Locating a chosen density among crystals of space group C2/c

The goal is a crystal with a density of 7.3 g/cm³, within 0.1 g/cm³. The candidates are 10 crystals of space group C2/c. We compute them one after another with r2SCAN in the unnamed code. The mean atomic mass is already known for every candidate, as listed below.

```
candidate  mean atomic mass (u)
Sc2AlN3                   26.49
ScTaO4                    48.32
Sc3InN4                   38.21
YScSi2O7                  27.46
TiNb2N3                   45.95
NaMgGaO3                  27.50
ScAlGaN3                  30.61
Ge2SnO6                   40.00
AuSbTe                   148.78
Ca2VN3                    28.85
```

Earlier results for crystals of space group C2/c show that a higher mean atomic mass mostly goes with a higher density. This trend guides the choice of candidates.

AuSbTe is calculated first. The result is 8.7 g/cm³. This exceeds the target. The next candidate has a lower mean atomic mass. We choose ScTaO4, with 48.32 u, which yields 7.3 g/cm³. The target, 7.3 g/cm³, is thus met by this crystal. In total the search took two runs.